Which biaxial strain in the (0001) plane brings the minimum direct gap of BN (P-6m2) to 4.43 eV within 0.02 eV? Runs with LDA in GPAW answer this. The search is limited to -3, -1.5, 0, +1.5 and +3 %. Runs at other settings are not possible.

First run: 0 %, giving 4.32 eV. The value is too low, but the direction is not yet known. A second run at +3 % gives 4.08 eV. The linear estimate is about -1.4 %. We use -1.5 %, the nearest setting, and obtain 4.44 eV. The result meets the tolerance. We stop here.

The runs appear below in the order in which they were done.

```
strain (%)  minimum direct gap (eV)
0                              4.32
3                              4.08
-1.5                           4.44
```